### A wanted ionisation energy among films with (110) faces: search notes

Target: an ionisation energy of 5.90 eV (tolerance 0.10 eV) among 8 films with (110) faces. I run LAK in VASP on one candidate after another. I did not relax the structures with the method used for these numbers. They were relaxed with PBEsol first. I collect the band gap of each candidate from earlier calculations in the table below.

```
candidate       crystal structure                     film  band gap (eV)
GaIn2N3(110)                    –  11 Å, Ga at the surface          0.689
TiO2(110)                I4_1/amd                    6.7 Å          2.735
Si4AsN3O2(110)                  –   9 Å, As at the surface          1.109
GaSb(110)             zinc blende                    8.6 Å          0.801
ScIn2N3(110)                    –  11 Å, Sc at the surface          0.956
In2O3(110)                   C2/m                    6.4 Å          1.846
ZrSiO4(110)              I4_1/amd                    9.4 Å          4.821
TiC(110)              zinc blende                    8.3 Å          0.346
```

For films with (110) faces, earlier results suggest that the ionisation energy is mostly higher where the band gap is larger. I pick candidates on that basis.

I begin with GaSb(110) and get 4.66 eV. Too low. I switch to a larger band gap, choosing In2O3(110) at 1.846 eV: 7.05 eV. Drawing a straight line through the last two points, I expect the target near a band gap of 1.343 eV. I take Si4AsN3O2(110) (1.109 eV) and get 5.69 eV. No match found. I made three runs in total. The data so far and the search rule suggest the crystal should have a band gap from 1.109 eV to 1.846 eV, but every candidate left untried falls outside that range. The closest was Si4AsN3O2(110) (5.69 eV).